The task: find which of 11 crystals of four elements reaches an effective electron mass of 0.38 mₑ, within 0.02 mₑ, calculating one candidate at a time with LDA in CP2K. The structures were relaxed beforehand with PBEsol. Earlier calculations give the band gap of each candidate:

| candidate | structure | band gap (eV) |
|---|---|---|
| Mg2SiSnN4 | I-4 | 2.4 |
| Y2GaBN4 | P3m1 | 0.7 |
| CaH12I2O6 | P321 | 3.8 |
| MgZn5Te3S3 | P3m1 | 0.3 |
| Y3Al2InN6 | Cm | 1.4 |
| Al4As3PO16 | I-4 | 4.4 |
| Ge3SnTe2Se2 | Cm | 0.4 |
| Al4SiSnO10 | Amm2 | 3.6 |
| ScAlBi2O6 | R3m | 2.3 |
| Zn3Cd2Te4Se | R3m | 0.5 |
| YSc2Al3N6 | C2/m | 0.8 |

Earlier results for crystals of four elements show that those with a larger band gap mostly have a larger effective electron mass. This guides the choice.

The search starts with Al4As3PO16: 0.67 mₑ. This is above the target. A candidate with a smaller band gap should help, and ScAlBi2O6 has one, at 2.3 eV. Its result is 0.38 mₑ. That meets the target of 0.38 mₑ, and the search stops after two runs.